Using UPET with PET-MAD-S 1.6, we vary the strain along [1-100] under uniaxial stress for CuBi (NiAs type) until its minimum optical phonon frequency comes to 53.19 cm⁻¹, within 0.50 cm⁻¹. Calculations can be done at 0, +1.2, +2.4 and +3.6 % only, which sets the resolution of the answer.

At +1.2 %, the first result is 56.58 cm⁻¹. The first value is too high, and one point gives no direction. The run at 0 % returns 60.26 cm⁻¹. From the last two runs, a linear estimate gives +2.3 %. At +2.4 %, the closest available setting, the result is 53.17 cm⁻¹. The result is close enough to 53.19 cm⁻¹, and no further runs are needed.